## Search among crystals of four elements for a given effective hole mass

Of 10 crystals of four elements, the one whose effective hole mass equals 0.526 mₑ to within 0.050 mₑ is to be identified. Calculations are done singly, with RPBE using SIESTA 5.4.2.

The table below lists the minimum direct gap of the candidates, taken from previous calculations.

| candidate | structure | minimum direct gap (eV) |
|---|---|---|
| Si2GeSnO8 | Pmmm | 1.20 |
| KScHf2O6 | Amm2 | 3.52 |
| Mg2C2S3O3 | C2 | 2.50 |
| KYHf2O6 | Amm2 | 4.52 |
| Zr4Co4Sb3As | P-43m | 1.29 |
| La2InBiO6 | P-6m2 | 2.52 |
| Al3SbAsP | P3m1 | 0.62 |
| ZrHfSi2O8 | Immm | 1.52 |
| Mg2ZnCdO4 | P4mm | 1.84 |
| LiPtClO6 | P312 | 0.76 |

In earlier work on crystals of four elements, crystals with a larger minimum direct gap have mostly shown a larger effective hole mass. The next candidate is chosen with this in mind.

The first calculation, for ZrHfSi2O8, yielded 1.779 mₑ.

As the value is too high, the search moved to a smaller minimum direct gap, choosing Al3SbAsP (0.62 eV). The calculation gave 0.245 mₑ.

A linear estimate from the last two results placed the target at a minimum direct gap of about 0.78 eV. The nearest candidate left was LiPtClO6 (0.76 eV), which gave 1.414 mₑ.

The search ends here without a match. On the results so far and the rule that guided the search, the wanted crystal should have a minimum direct gap between 0.62 eV and 0.76 eV, yet none of the untried candidates falls in that range. The closest result was that of Al3SbAsP, at 0.245 mₑ.